We go through 14 single layers one at a time, computing the electron affinity with r2SCAN in VASP 6.6.1, until one lands within 0.100 eV of 3.692 eV. We take structures that were relaxed beforehand with r2SCAN+D3(BJ), not with the method of these calculations. Below, the table gives each candidate with its band gap from earlier calculations.

```
candidate  band gap (eV)
ZrS2                 1.5
TiCl3                0.6
GeAsSe               2.3
AsPTe3               0.5
BiSb5Te9             0.9
Bi2TeSe2             1.5
MgI2                 4.3
Hf3SeS5              1.5
ZnCdH4O4             2.8
SnH4N2F2             4.3
ZrNCl                2.2
WMoTe4               1.2
TiSn2S6              0.9
ScAlCl6              4.4
```

For single layers, earlier results link a larger band gap to a smaller electron affinity in most cases. That guides which candidate comes next.

Starting candidate AsPTe3. Result: 4.073 eV. The result lies above the target. Next is TiSn2S6, whose band gap is larger (0.9 eV), and it yields 5.806 eV. TiSn2S6 breaks the expected trend and moves the value away from the target. We note that the band gap is not everything and continue. Since the value is too high, we try GeAsSe, which has a larger band gap (2.3 eV). Result: 3.673 eV. That settles it. This crystal is the one sought, found after three runs.